It is to be determined at which biaxial strain in the (110) plane the volume per atom of SiO2 (Fd-3m) is 17.43 Å³, with a tolerance of 0.04 Å³. PET-OMAD-S+D3(BJ) calculations in UPET are used for this. Calculations can be carried out only at the following settings: -2, -1, 0, +1 and +2 %.

A first run was made at 0 %, giving 17.04 Å³. It is known that stretching a crystal usually gives it more volume. As the current value is too low, +2 % is chosen for the next run, and a value of 17.42 Å³ is obtained. As the target is reached within the tolerance, the search is stopped. Two runs were made in all.